## Tuning the volume per atom of NiGe (Pnma) through the biaxial strain in the (001) plane

At which biaxial strain in the (001) plane does the volume per atom of NiGe (Pnma) reach 13.52 Å³, within 0.01 Å³? We answer this with calculations using MACE-MPA-0 in MACE 0.3.16. The calculations can be done only at -3, -2, -1 and 0 %.

We begin with 0 %. This gives 13.72 Å³. The result so far is too high. We know that stretching a crystal usually gives it more volume. So the next run uses -1 %. It gives 13.62 Å³.

A straight line through the last two runs reaches the target at about -2.0 %. The nearest available setting is -2 %. It gives 13.52 Å³. This result matches 13.52 Å³ within the tolerance. So the search is complete.